At which biaxial strain in the (0001) plane does Al2Ga3SbAs4 (R3m) have an in-plane stress of 0.827 GPa, within 0.200 GPa? We answer this question with GFN1-xTB calculations in tblite. For this question, the available settings are -1.6, -0.8, +0.8 and +1.6 %, and we cannot compute any values in between.

At -0.8 %, our first run yields -0.973 GPa. So far the result is too low. We know that more stretching needs more tensile stress. This points to +0.8 %, which yields 0.920 GPa. The result falls within the tolerance, so no further run is needed. An interpolation between the runs gives about +0.721 % as the setting for exactly 0.827 GPa.